Which of 14 films that contain hafnium has a density of states near the Fermi level of 0.79 states/eV per atom? A deviation of up to 0.04 states/eV per atom is accepted. The density of states near the Fermi level is computed with PBEsol in GPAW, for one crystal after another.

The following table lists the mean nearest-neighbour distance of each candidate. These values come from earlier calculations.

| candidate | crystal structure | film | mean nearest-neighbour distance (Å) |
|---|---|---|---|
| HfNiSi4(11-20) | R-3m | 5.5 Å | 2.34 |
| Hf4TiC5(100) | C2/m | 9.3 Å | 2.15 |
| HfTa2Ge6(001) | C222 | 6.8 Å | 2.70 |
| ZrHfNi2(001) | – | 8 Å, Zr at the surface | 2.55 |
| Hf3Rh2Sn5(11-20) | – | 8 Å, Rh at the surface | 2.77 |
| HfTi3(0001) | P6_3/mmc | 9.3 Å | 2.76 |
| Hf3TiN2(010) | Amm2 | 11.2 Å | 2.15 |
| Hf4CdAu(110) | – | 9 Å, Cd at the surface | 2.87 |
| HfRu(110) | CsCl type | 6.8 Å | 2.73 |
| HfCu2P2(0001) | P-3m1 | 18.3 Å | 2.33 |
| HfCo(110) | CsCl type | 11.0 Å | 2.61 |
| HfNbC2(10-10) | R-3m | 5.5 Å | 2.06 |
| HfTi2Si6(100) | – | 7 Å, Hf at the surface | 2.49 |
| HfTaC2(110) | P4/mmm | 4.5 Å | 2.19 |

Earlier results cover films that contain hafnium. They show that a larger mean nearest-neighbour distance mostly comes with a higher density of states near the Fermi level. The workflow uses this to pick candidates.

Candidate one is HfTi2Si6(100). It yields 0.66 states/eV per atom.

The value is too low. HfCo(110) is calculated next, because its mean nearest-neighbour distance of 2.61 Å is larger. The result is 0.77 states/eV per atom.

This crystal is the one that was looked for. The search ends here.